# Search among crystals of space group P4mm for a specified net spin moment per atom

The aim is to identify which of 9 crystals of space group P4mm has a net spin moment per atom of 1.45 μB, within 0.07 μB. The net spin moment per atom is calculated for one candidate at a time with PBE in VASP. The density of states near the Fermi level of each candidate is known from earlier calculations and is listed below.

```
candidate    DOS within 0.2 eV of the Fermi level (states/eV per atom)
Mn2ZnPt                                                          0.608
MnFeCoPd                                                         0.942
MnFeCo3Pt3                                                       0.993
FeNiPtMo                                                         0.841
Fe2Co2Ni3Pt                                                      0.701
MnFeCoNi                                                         0.876
FeNi4Cu2Pt                                                       0.863
Cd3CoAgPd3                                                       0.667
MnIrBi2O6                                                        0.365
```

The choice of candidates is guided by earlier results for crystals of space group P4mm, in which a higher density of states near the Fermi level mostly goes with a larger net spin moment per atom.

The search begins with FeNi4Cu2Pt, giving 0.64 μB.

Being below the target, the result points to a higher density of states near the Fermi level. For MnFeCo3Pt3 (density of states near the Fermi level 0.993 states/eV per atom), the calculation gave 1.51 μB.

The target of 1.45 μB is thereby met within the tolerance, and this crystal is identified as the one sought.